My aim was to find the share of O replaced by S for which the distance to the site's neighbours of SrSnO3 (Imma) comes to 2.387 Å with an accuracy of 0.004 Å. I did this with PET-OMat-S in UPET 0.3.1. My calculations are limited to the settings 0, 2.78, 4.17 and 16.67 %.

At 0 %, where I began, the value came out as 2.092 Å.

I began with the extreme setting, but the value it gave was too low. All remaining settings lay on one side of it. With 4.17 % I obtained 2.398 Å.

One of the runs at 0 % and 4.17 % was above the target and the other below, so I chose 2.78 % between them and got 2.388 Å.

That is close enough to the target of 2.387 Å, and the search ended after three runs.